For Al8SiCS2N4 (Amm2), the strain along [100] under uniaxial stress is sought at which its mean nearest-neighbour distance comes to 2.005 Å, within 0.001 Å, by means of PBEsol calculations performed with VASP 6.6.1. Calculations are available only at -4.5, -3, -1.5 and 0 %, so the answer can be given only in terms of these settings.

The search begins at -4.5 %, where the calculation yields 2.000 Å.
The present value is too low. Given that stretching a crystal usually moves its atoms apart, the appropriate step is towards -1.5 %, and the run at that setting returned 2.007 Å.
A straight line through the last two runs reaches the target at about -2.4 %. The nearest available setting is -3 %, which gives 2.005 Å.
Since this agrees with the target of 2.005 Å within the tolerance, no further runs are needed.

For reference, the table that follows lists every run discussed so far, arranged in the sequence in which it was performed.

| strain (%) | mean nearest-neighbour distance (Å) |
|---|---|
| -4.5 | 2.000 |
| -1.5 | 2.007 |
| -3 | 2.005 |